# Finding the pressure for a target change in volume per atom in SiGe (P3m1)

At which pressure does the change in volume per atom of SiGe (P3m1) come to −2.667 %, within 0.200 %? This is answered with calculations in LAMMPS, using Tersoff. Runs can be carried out at 1, 2, 3 and 4 GPa and at no other settings.

A first calculation at 1 GPa yields −1.127 %.

With the starting setting at the edge of what is available and its result above the target, the search can only proceed in one direction. It moves to 3 GPa, where the calculation returns −3.197 %.

The target lies between the results at 1 GPa and 3 GPa. The next run is therefore at 2 GPa, which lies between them. It gives −2.191 %.

The search ends without a match. The target −2.667 % falls between the results of the neighbouring settings 2 GPa and 3 GPa. Neither lies within the tolerance. The best of the two is 2 GPa, at −2.191 %. Interpolating linearly, the target would be reached near 2.5 GPa.